**Screening crystals that contain arsenic by formation energy**

Which of 13 crystals that contain arsenic reaches a formation energy of -0.5995 eV/atom, within 0.0700 eV/atom, is settled by calculation. With MACE-MPA-0+D3(BJ) in MACE 0.3.16, the candidates are treated one at a time.

We begin from the volume per atom of the candidates, available from earlier calculations and listed below.

\begin{tabular}{lr}
\hline
candidate & volume per atom (Å³) \\
\hline
Al4GaAs5 (Imm2) & 22.800 \\
Ga4Sb3As (Cm) & 27.212 \\
Ga6SbAs5 (P3m1) & 23.836 \\
Al3BiAs2 (Imm2) & 25.188 \\
Nb2PbAs2O9 (I4/mmm) & 13.058 \\
GaAlAs2 (Cm) & 22.936 \\
GaIn7As2P6 (Pm) & 25.846 \\
BiAsTe2Se (R3m) & 28.835 \\
Al3In2As3P2 (R3m) & 23.695 \\
AlGaIn3As5 (R3m) & 26.247 \\
Ga2In2As3N (Pm) & 21.928 \\
Al4As2PN (I-4) & 18.188 \\
Ca4As2O (I4/mmm) & 22.371 \\
\hline
\end{tabular}

For crystals that contain arsenic, previous results indicate that the volume per atom and the formation energy tend to rise together, those with a larger volume per atom mostly having a higher formation energy. We use this to pick candidates.

The search starts with Ga4Sb3As. Its formation energy is -0.1457 eV/atom. This is too high, so the next candidate should have a smaller volume per atom: Ga6SbAs5, with a volume per atom of 23.836 Å³. It gives -0.2649 eV/atom. A linear estimate from the last two results places the target near a volume per atom of 14.359 Å³. The closest candidate left is Nb2PbAs2O9, with 13.058 Å³. It yields -1.9222 eV/atom. By a linear estimate the target should lie at a volume per atom of about 21.660 Å³. No remaining candidate is closer than Ga2In2As3N, at 21.928 Å³, and its result is -0.1177 eV/atom. A straight line through the last two points meets the target at a volume per atom of about 19.560 Å³. The nearest candidate left, Al4As2PN with 18.188 Å³, gives -0.6243 eV/atom. The result meets the target of -0.5995 eV/atom within the tolerance, and this crystal is the one sought.